To find which of 10 films that contain titanium has a density of states near the Fermi level of 0.447 states/eV per atom within 0.020 states/eV per atom, I calculated the candidates one by one with LDA in the unnamed plane-wave code. The mean nearest-neighbour distance of each candidate is known from earlier calculations and is listed below.

| candidate | crystal structure | film | mean nearest-neighbour distance (Å) |
|---|---|---|---|
| TiVO4(100) | Cmmm | 12.8 Å | 1.8190 |
| Ti2Al3(111) | – | 12 Å, Ti at the surface | 2.7459 |
| TiTa3C3(11-20) | R3m | 4.6 Å | 2.0376 |
| TiGe2(100) | Fddd | 3.7 Å | 2.4924 |
| Ti2Ta3NbSi6(100) | – | 10 Å, Nb at the surface | 2.5403 |
| TiFe2(10-10) | P6_3/mmc | 7.9 Å | 2.3733 |
| TiIrO4(100) | Cmmm | 12.7 Å | 1.9006 |
| Ti2O3(0001) | R-3c | 9.2 Å | 1.9084 |
| Ti3Nb3Se2O10(010) | – | 10 Å, Se at the surface | 2.0058 |
| Ti3Ir3Se2O10(100) | – | 10 Å, Se at the surface | 2.0008 |

To choose among the candidates, I relied on earlier results for films that contain titanium: in these, the density of states near the Fermi level is mostly higher where the mean nearest-neighbour distance is larger. The first candidate is TiTa3C3(11-20), whose density of states near the Fermi level comes out as 0.698 states/eV per atom. Because this is too high, I picked TiVO4(100) next, with a smaller mean nearest-neighbour distance (1.8190 Å). The calculation yields 0.349 states/eV per atom. A straight line through the last two results puts the target at a mean nearest-neighbour distance of about 1.8804 Å. Of the remaining candidates, TiIrO4(100) comes nearest (1.9006 Å), and it gives 0.456 states/eV per atom. This crystal is therefore the one I was looking for.